This part looks for the biaxial strain in the (010) plane that gives Al2Ga2AsN3 (Cm) a mean nearest-neighbour distance of 2.0097 Å, within 0.0006 Å. All runs use PET-MAD-S 1.6 in UPET. The workflow supports runs at 0, +1, +2 and +3 % and at no other settings.

Our first run is at 0 % and gives 2.0008 Å. With the value too low at this point, the physics helps: stretching a crystal usually moves its atoms apart. Following that, the next setting is +1 %, which gave 2.0052 Å.

The linear estimate from the last two runs is about +2.0 %. The nearest setting we can use is +2 %, and it gives 2.0099 Å. This meets the target of 2.0097 Å within the tolerance, so no further runs are needed.